### Selecting, from crystals that contain vanadium, a crystal of given Debye temperature

The aim is to identify which of 11 crystals that contain vanadium has a Debye temperature of 269.09 K, to within 10.00 K. The Debye temperature is calculated with PBEsol in VASP, one candidate at a time.

Previous calculations have established the volume per atom of each candidate. The table below presents these values.

```
candidate         volume per atom (Å³)
Zr3VC4 (Pm-3m)                   11.83
V2RuW (Heusler)                  13.63
VWN2 (P-6m2)                      9.28
VWB4 (Pmma)                       8.23
LuVS4 (I4_1/amd)                 22.39
TaVN2 (Pmm2)                      9.59
ZrVC2 (P4/mmm)                   10.84
VPt (Pmma)                       13.77
Hf3VN4 (P4/mmm)                  10.80
V3S2 (R32)                       13.84
HfVN2 (P4/mmm)                   10.12
```

Among crystals that contain vanadium, a larger volume per atom has generally been found to accompany a lower Debye temperature in earlier results. The selection of candidates is guided accordingly.

For ZrVC2, the first crystal considered, the Debye temperature comes out as 796.12 K. Since the result exceeds the target, the next candidate is chosen with a larger volume per atom. This is LuVS4, with a volume per atom of 22.39 Å³, and its calculation yields 272.59 K. This crystal is therefore the one that was sought, and the search ends after two runs.